For ZrSiC2 (P3m1), the task is to find the biaxial strain in the (0001) plane at which the volume per atom equals 12.91 Å³ to within 0.02 Å³. The runs below are PBEsol calculations done in GPAW 26.7.0. Calculations are available at -1.5, -0.75, 0, +0.75 and +1.5 % and at no other settings.

A first calculation at 0 % yields 13.16 Å³. To correct a value that is too high, we use the fact that stretching a crystal usually gives it more volume. This leads to -0.75 %, and the run gives 13.04 Å³. From the last two runs, a linear estimate gives about -1.56 %. The run at -1.5 %, the nearest setting available, yields 12.92 Å³. Since this is close enough to 12.91 Å³, the search is complete.